# Which of the crystals of space group C2/m that contain oxygen has the wanted longitudinal speed of sound?

In this exercise, the longitudinal speed of sound of 11 crystals of space group C2/m that contain oxygen is calculated one at a time with SevenNet-0 in SevenNet 0.13.0 until one comes within 0.200 km/s of 5.199 km/s. Each candidate's mean atomic mass is given below. It does not need to be calculated:

| candidate | mean atomic mass (u) |
|---|---|
| LaGa2Ag3O6 | 58.2 |
| Bi4AsIO4 | 110.2 |
| MgTiO3 | 24.0 |
| Si2GeSnO8 | 31.3 |
| Al2Ga2SnO8 | 33.9 |
| Li7InO4 | 18.9 |
| HfWO5 | 63.2 |
| HfRuSn2O6 | 61.3 |
| Bi4PIO4 | 105.8 |
| Bi4SbIO4 | 114.9 |
| Fe2Sb2O7 | 42.5 |

The choice is guided by earlier results for crystals of space group C2/m that contain oxygen, where a lower longitudinal speed of sound is mostly found together with a higher mean atomic mass.

Starting with Fe2Sb2O7, the result is 4.345 km/s. With the value below the target, MgTiO3 is chosen for its lower mean atomic mass of 24.0 u. It yields 7.261 km/s. The last two results, joined by a straight line, point to a mean atomic mass of about 37.1 u. Of those left, Al2Ga2SnO8 with 33.9 u is nearest. It yields 6.914 km/s. No untried candidate has a mean atomic mass between 33.9 u and 42.5 u, which is where the results so far and the search rule place the wanted crystal. With that, the search is over after three runs. The nearest value came from Fe2Sb2O7: 4.345 km/s.